The search covers 12 crystals of space group Pc. Its aim is a longitudinal speed of sound of 3.6 km/s, within 0.1 km/s. Each step is one calculation with PET-MAD-S 1.6 in UPET.

The following table shows the volume per atom for each candidate. The values come from earlier calculations.

| candidate | volume per atom (Å³) |
|---|---|
| AlGaCu2Te4 | 27.42 |
| HfWS4 | 18.88 |
| HgPdP4 | 18.47 |
| TaNbW2Si6Ge2 | 14.29 |
| HfWO4 | 10.94 |
| Zn2GeSnN4 | 12.40 |
| ZrWTe4 | 27.90 |
| Cu3AsSe4 | 21.37 |
| TaNbAs2 | 17.47 |
| HfNbO4 | 11.21 |
| HfWSe4 | 22.06 |
| Mg2SiGeN4 | 11.18 |

Among crystals of space group Pc, a larger volume per atom mostly goes with a lower longitudinal speed of sound. This rule comes from earlier results. It is used to pick the next candidate.

1. The first candidate is TaNbW2Si6Ge2. Its longitudinal speed of sound comes out as 6.3 km/s.
2. The value is too high. The search moves to a larger volume per atom. For HfWSe4, with 22.06 Å³, the result is 4.1 km/s.
3. The target is lower. Hence AlGaCu2Te4 is tried, whose volume per atom is larger at 27.42 Å³. Its value is 3.9 km/s.
4. This is above the target. The next candidate should have a larger volume per atom. The choice is ZrWTe4 (27.90 Å³), which gives 3.6 km/s.

This crystal is the one that was looked for.